**Searching crystals of space group I4_1/amd that contain oxygen for a target density**

The density of 9 crystals of space group I4_1/amd that contain oxygen is calculated one by one with LDA in SIESTA 5.4.2 until one comes within 0.08 g/cm³ of 5.92 g/cm³. The table below gives the known mean atomic mass of each candidate.

```json
[
  {"candidate": "SnO2", "mean atomic mass (u)": 50},
  {"candidate": "NiO2", "mean atomic mass (u)": 30},
  {"candidate": "CaCu2O2", "mean atomic mass (u)": 40},
  {"candidate": "LiInO2", "mean atomic mass (u)": 38},
  {"candidate": "ZrO2", "mean atomic mass (u)": 41},
  {"candidate": "BaCu2O2", "mean atomic mass (u)": 59},
  {"candidate": "NbO2", "mean atomic mass (u)": 42},
  {"candidate": "HfO2", "mean atomic mass (u)": 70},
  {"candidate": "HfSiO4", "mean atomic mass (u)": 45}
]
```

Since earlier results for crystals of space group I4_1/amd that contain oxygen show a higher mean atomic mass mostly going with a higher density, the mean atomic mass is used to guide the choice. The search starts with SnO2, which gives a density of 6.09 g/cm³. The result is too high. Turning to a lower mean atomic mass, the next candidate is HfSiO4 (45 u), which gives 7.19 g/cm³. Against the rule of thumb, HfSiO4 took the result further from the target. The mean atomic mass is therefore not all that matters, and the search proceeds. With the value too high, a candidate with a lower mean atomic mass follows. NiO2, whose mean atomic mass is 30 u, gives 5.20 g/cm³. According to a straight line through the last two results, a mean atomic mass of about 35 u should meet the target. The closest of the remaining crystals is LiInO2, with 38 u, which gives 5.97 g/cm³. With this, the search has found the crystal it was looking for after four runs.